The search covers 10 crystals of four elements. The goal is a longitudinal speed of sound within 0.100 km/s of 7.726 km/s, computed with PET-MAD-S 1.6 in UPET for one candidate after another. Earlier calculations give the mean nearest-neighbour distance of each candidate:

```json
[
  {"candidate": "AlIn2Sb2N", "structure": "I-4m2", "mean nearest-neighbour distance (Å)": 2.45},
  {"candidate": "TaNbW2As8", "structure": "Cm", "mean nearest-neighbour distance (Å)": 2.58},
  {"candidate": "Ru2Mo2P3C", "structure": "P3m1", "mean nearest-neighbour distance (Å)": 2.33},
  {"candidate": "HfTiSiN", "structure": "R3m", "mean nearest-neighbour distance (Å)": 2.29},
  {"candidate": "AlB3SbP3", "structure": "Amm2", "mean nearest-neighbour distance (Å)": 2.08},
  {"candidate": "TaNbTeC", "structure": "Imm2", "mean nearest-neighbour distance (Å)": 2.44},
  {"candidate": "ZnCu2GeSe4", "structure": "Aem2", "mean nearest-neighbour distance (Å)": 2.40},
  {"candidate": "Zr2TaC2N", "structure": "I4/mmm", "mean nearest-neighbour distance (Å)": 2.24},
  {"candidate": "Sn3PbSeS3", "structure": "P4/mmm", "mean nearest-neighbour distance (Å)": 2.96},
  {"candidate": "In4BiSbP2", "structure": "Cm", "mean nearest-neighbour distance (Å)": 2.64}
]
```

Among crystals of four elements, a larger mean nearest-neighbour distance has mostly gone with a lower longitudinal speed of sound in earlier results, and the search uses this. The first calculation, for HfTiSiN, gives a longitudinal speed of sound of 5.956 km/s. The result lies below the target. A crystal with a smaller mean nearest-neighbour distance comes next, AlB3SbP3 (2.08 Å), and gives 7.690 km/s. This crystal is the match, and the search concludes.